**Finding the biaxial strain in the (100) plane that gives GeSnO4 (P2/c) a chosen volume per atom**

At which biaxial strain in the (100) plane does the volume per atom of GeSnO4 (P2/c) reach 10.397 Å³, to within 0.020 Å³? Calculations with PBEsol in the unnamed plane-wave code are used to find out. Only the settings -3.6, -2.4, -1.2 and 0 % are available for calculation.

A first calculation at 0 % yields 10.523 Å³.

The current value is too high. It is known that stretching a crystal usually gives it more volume, so the appropriate next step is −2.4 %, for which the value is 10.263 Å³.

From the last two runs, a linear estimate places the target near −1.2 %. The run at −1.2 %, the nearest available, yields 10.395 Å³.

The value lies inside the tolerance, so the search finishes with three runs.

For reference, the runs are gathered below in the sequence in which they were performed.

| strain (%) | volume per atom (Å³) |
|---|---|
| 0 | 10.523 |
| −2.4 | 10.263 |
| −1.2 | 10.395 |